### The density across crystals that contain aluminium and the search for a chosen value

This section seeks, among 10 crystals that contain aluminium, a crystal whose density equals 3.15 g/cm³ to within 0.20 g/cm³, with each candidate calculated in turn using r2SCAN as implemented in the unnamed plane-wave code. Each candidate's mean atomic mass is available beforehand and is given in the following table.

```
candidate             mean atomic mass (u)
Al6PN5 (P31m)                         21.9
TiAl (Pnma)                           37.4
Y3ScAl4In4N12 (P3m1)                  43.6
YSc2AlSi4O14 (C2)                     24.6
InAlN2 (C2/m)                         42.5
Ti3Al2RuN2 (P3m1)                     40.8
Al2AsP (P2_1/m)                       40.0
Al8FeRuOs2 (Pm)                       62.8
AlPt (P2_13)                         111.0
Al3Co2Ag (P4/mmm)                     51.1
```

The choice of candidates is guided by earlier results for crystals that contain aluminium, in which the density is mostly higher where the mean atomic mass is higher. The search opens with Al8FeRuOs2, for which the density comes to 7.57 g/cm³. With the value too high, the next choice is YSc2AlSi4O14, which has a lower mean atomic mass of 24.6 u and gives 3.60 g/cm³. The result lies above the target, so the next candidate should have a lower mean atomic mass. This is Al6PN5, whose mean atomic mass is 21.9 u, and it yields 3.11 g/cm³. This is accordingly the crystal that the search set out to find.